At which share of Si replaced by Sn does the lattice parameter a of WSi2 (P6_222) reach 4.58 Å, within 0.01 Å? We answer this with HSE06 calculations in the unnamed plane-wave code. The available settings are 0, 2.78, 5.56 and 16.67 %. No other settings can be run.

A first calculation at 5.56 % returns 4.62 Å. This is too high. One run does not show which way to go, so we try 0 %. It gives 4.57 Å. The result meets the tolerance. We stop here.